Here the task was to find, among 16 crystals that contain tin, a crystal with a Fermi velocity of 11.411 ×10⁵ m/s (tolerance 0.400 ×10⁵ m/s). We worked through them one by one with LDA calculations in Quantum ESPRESSO. We did not relax the structures in these runs. That had been done beforehand with PBEsol.

We already had the mean atomic mass for each candidate, as the table below shows.

```json
[
  {"candidate": "SnGeSiC (Pmm2)", "mean atomic mass (u)": 58},
  {"candidate": "MgNi2Sn (Heusler)", "mean atomic mass (u)": 65},
  {"candidate": "AuSn (NiAs type)", "mean atomic mass (u)": 158},
  {"candidate": "Au2PdSn (Heusler)", "mean atomic mass (u)": 155},
  {"candidate": "VGe2Sn (P-4m2)", "mean atomic mass (u)": 79},
  {"candidate": "NiCuPdSn (F-43m)", "mean atomic mass (u)": 87},
  {"candidate": "CuAgPtSn (F-43m)", "mean atomic mass (u)": 121},
  {"candidate": "AuSn (CsCl type)", "mean atomic mass (u)": 158},
  {"candidate": "MnCoSn2 (Heusler)", "mean atomic mass (u)": 88},
  {"candidate": "NiCuAuSn (F-43m)", "mean atomic mass (u)": 109},
  {"candidate": "ZnSnTeSe (R3m)", "mean atomic mass (u)": 98},
  {"candidate": "CoCuAgSn (F-43m)", "mean atomic mass (u)": 87},
  {"candidate": "CoNiCuSn (F-43m)", "mean atomic mass (u)": 75},
  {"candidate": "CuAgPdSn (F-43m)", "mean atomic mass (u)": 99},
  {"candidate": "TiSiSnC (Pmm2)", "mean atomic mass (u)": 52},
  {"candidate": "HfGe2Sn (P-4m2)", "mean atomic mass (u)": 111}
]
```

The choice was guided by earlier results for crystals that contain tin, where those with a higher mean atomic mass mostly also had a higher Fermi velocity.

We picked CuAgPtSn to start with, and it came out at 9.702 ×10⁵ m/s.

The value was too low. Next came Au2PdSn, a crystal with a higher mean atomic mass (155 u), and it gave 6.914 ×10⁵ m/s.

Au2PdSn broke the rule of thumb and moved away from the target, so more than mean atomic mass was at play. The search went on. Since the result was below the target, we moved to a higher mean atomic mass and took AuSn (NiAs type) (158 u), which gave 11.449 ×10⁵ m/s.

This was the crystal we wanted, so we stopped there.